### Screening crystals of space group Pmc2_1 for a target maximum zone-centre phonon frequency without LO shift

Which of 12 crystals of space group Pmc2_1 has a maximum zone-centre phonon frequency without LO shift of 724 cm⁻¹, within 10 cm⁻¹? We calculate the maximum zone-centre phonon frequency without LO shift with PET-OMat-S in UPET, one candidate at a time. The table below gives the volume per atom for each candidate, taken from earlier calculations.

\begin{tabular}{lr}
\hline
candidate & volume per atom (Å³) \\
\hline
B2PN & 8.69 \\
TiPdSi2 & 14.95 \\
CoIrSi2 & 12.96 \\
TiPtSi2 & 15.39 \\
VPdSi2 & 14.44 \\
Al2PN & 15.00 \\
NiIrSiGe & 14.04 \\
CoNiB2 & 7.88 \\
HfTiB2 & 11.85 \\
ZrTaSi2 & 16.41 \\
PdIrSi2 & 14.76 \\
ZnCdO2 & 14.56 \\
\hline
\end{tabular}

For crystals of space group Pmc2_1, earlier results suggest that the maximum zone-centre phonon frequency without LO shift is mostly lower where the volume per atom is larger. We use this as a guide.

1. Starting with B2PN, we obtain 924 cm⁻¹.
2. Because the last result is too high, the next choice is HfTiB2, a crystal with a larger volume per atom (11.85 Å³). It gives 723 cm⁻¹.

That is within the tolerance, so the search ends with this crystal.